We search for the strain along [001] under uniaxial stress that brings the band gap of ZrSi3O8 (Fmm2) to 4.940 eV within 0.005 eV, using PBE in GPAW. Runs are available at -3, -2, -1 and 0 % and at no other setting.

A first calculation at 0 % gives 4.835 eV. The opening run at the edge of the range returns a value below the target. That leaves settings on one side only, and −2 % comes next, with a result of 4.910 eV. The linear estimate from the last two runs points to about −2.8 %, so we run at −3 %, the closest available setting. It yields 4.937 eV. This falls inside the tolerance, and no further run is needed.